This search seeks the pressure at which the basal-plane Drude plasma energy of MoC (WC type) equals 4.397 eV within 0.007 eV, computed with PBE in Quantum ESPRESSO 7.5. The accessible settings are restricted to 0, 3, 6, 9 and 12 GPa.

The run at 0 GPa returns 4.302 eV. Since the first run used an end setting and fell short, the remaining candidates lie on one side only. The next run, at 3 GPa, gives 4.339 eV. The linear estimate is about 7.7 GPa. Its nearest available setting, 9 GPa, returns 4.409 eV. With the target enclosed by 3 GPa and 9 GPa, the next run is at 6 GPa. The result is 4.376 eV. No available setting reaches the target of 4.397 eV within tolerance. The results for the neighbours 6 GPa and 9 GPa lie on either side, with 9 GPa closest at 4.409 eV. A straight line between them meets the target at about 7.9 GPa.

Below, each run is listed in the order in which it was made.

```
pressure (GPa)  basal-plane Drude plasma energy (eV)
0                                              4.302
3                                              4.339
9                                              4.409
6                                              4.376
```